Which of 9 crystals of four elements has a maximum zone-centre phonon frequency without LO shift of 329 cm⁻¹, to within 10 cm⁻¹? The maximum zone-centre phonon frequency without LO shift is calculated for one candidate after another with SevenNet-0 in SevenNet 0.13.0.

The table gives the known mean atomic mass of every candidate.

```
candidate   structure  mean atomic mass (u)
Mn6PdRuN2      P4/mmm                  56.5
LaDyAl2O6         R32                  45.1
CdW2SnO8           P2                  60.6
NaLaZr2O6      P4/mmm                  44.0
AlGaCdSe4         I-4                  75.0
KZr2TiO6         Amm2                  36.5
Sc2AlCu3O6       C2/m                  33.6
Al2B3P2N3          Cm                  19.0
V2CrWN4         P-3m1                  49.2
```

Guiding the choice is a rule from earlier results for crystals of four elements: as mean atomic mass rises, maximum zone-centre phonon frequency without LO shift mostly falls. A first calculation on V2CrWN4 yields 658 cm⁻¹. Too high. Next is AlGaCdSe4, whose mean atomic mass of 75.0 u is higher, with a result of 336 cm⁻¹. The search is complete after two runs, since this crystal meets the target.